Minimum direct gap across crystals of four elements: search for a target value

The task was to identify, among 14 crystals of four elements, a crystal with a minimum direct gap of 2.97 eV ± 0.10 eV. I calculated candidates one by one using PBE in CP2K. The formation energy of each candidate is known from earlier calculations and is listed below.

| candidate | structure | formation energy (eV/atom) |
|---|---|---|
| As4TeSeO4 | C2/m | −0.504 |
| YSc2InN4 | P4mm | −1.265 |
| Sc2Al2InN5 | R-3m | −1.147 |
| Li2TiCu2S4 | I-42m | −0.934 |
| Ba4Cu2Se3O3 | Cm | −1.552 |
| BaPbCl2F2 | R-3m | −2.302 |
| Al2InSbAs2 | I-4m2 | −0.277 |
| LaSc2AlO6 | P3m1 | −2.976 |
| Sr3Hf2SnO9 | P4/mmm | −2.970 |
| GeSnSb4S8 | Cm | −0.177 |
| Zr2SiGeO8 | Pmmm | −2.501 |
| Ge2SnTe2Se | P3m1 | −0.213 |
| Na2InBr2Cl | P3m1 | −1.419 |
| CsLiTa2O6 | R3m | −2.537 |

Among crystals of four elements, earlier results indicate that a higher formation energy usually comes with a smaller minimum direct gap. This tells me which candidate to try.

Starting candidate: LaSc2AlO6, result 3.19 eV. To bring the value down, I picked Sr3Hf2SnO9, with a higher formation energy (−2.970 eV/atom), and got 2.94 eV. That matches the target of 2.97 eV within the tolerance, so this is the crystal I was after.